Which of 14 films with (110) faces has an ionisation energy of 6.74 eV, within 0.20 eV? The ionisation energy is calculated with HSE06@PBE in GPAW 26.7.0, one candidate at a time. The crystal structures were relaxed beforehand with PBE. For each candidate, the table lists the band gap obtained in earlier calculations.

```
candidate      crystal structure                    film  band gap (eV)
RbKCl2(110)               P4/mmm                  19.7 Å          6.025
NaAlAsI(110)                Fmmm                  14.7 Å          1.222
SiSn(110)            zinc blende         4.3 Å, H-capped          2.566
NaLiCl2(110)                   –  8 Å, Li at the surface          5.828
AlAs(110)            zinc blende                   4.1 Å          2.662
TaAlO4(110)               I4_1md                   6.9 Å          5.355
BaO(110)               rock salt                  11.9 Å          2.837
CdS(110)             zinc blende                   4.2 Å          2.964
Ga2O3(110)                  C2/m                   9.0 Å          3.444
Cs2PbCl6(110)              Fm-3m                   7.7 Å          2.740
ZnBeO2(110)                I-42d                   4.6 Å          4.392
In2Si2O7(110)               C2/m                   5.2 Å          3.683
Cd2As2O7(110)               C2/m                  16.7 Å          3.348
SnPb2S3(110)              I4/mmm                  11.9 Å          1.650
```

For films with (110) faces, earlier results indicate that a larger band gap mostly goes with a higher ionisation energy. The search uses this relation.

The first candidate is Cd2As2O7(110). Its ionisation energy comes out as 8.55 eV. This is too high, so a crystal with a smaller band gap is taken next: SnPb2S3(110), with 1.650 eV. It gives 4.70 eV. The last two points, taken on a straight line, give about 2.550 eV as the band gap for the target. The nearest remaining crystal is SiSn(110), at 2.566 eV, and it yields 5.37 eV. Since the value falls short of the target, we turn to a crystal with a larger band gap, CdS(110) (2.964 eV). Its result is 6.67 eV. This matches the target of 6.74 eV within the tolerance. The crystal sought has been found.